It is to be found which of 11 crystals that contain scandium reaches an effective electron mass of 0.59 mₑ to within 0.06 mₑ. For this, PBEsol calculations in SIESTA 5.4.2 are run on one candidate at a time. Before the values were calculated, the structures were relaxed with PBE. The following table lists the band gap of the candidates, taken from earlier calculations.

```
candidate	structure	band gap (eV)
Sc5InN6	R32	1.1
LaYSc2O6	Pm	3.2
YScAl2Ga4N8	I-4m2	1.7
ScZnInO4	R3m	1.8
ScAl2InO6	R3	3.3
La3ScAl2O9	P4/mmm	2.9
LuScTa2O8	P2	3.9
ScGaSnO5	P2/m	1.9
LaScAl2O6	P-3m1	3.4
LuScSi2O7	C2	4.5
CaSc2S4	spinel	1.9
```

In choosing candidates, use is made of earlier results for crystals that contain scandium, in which a larger effective electron mass was mostly found where the band gap was larger.

A first calculation was made for YScAl2Ga4N8, giving 0.23 mₑ. To bring the result up, a candidate with a larger band gap is needed. The next calculation is for ScGaSnO5, with a band gap of 1.9 eV, and gives 0.34 mₑ. The value is too low. The search moves to a larger band gap. For La3ScAl2O9, with 2.9 eV, the result is 0.57 mₑ. The target of 0.59 mₑ is met by this crystal, so the search is ended here.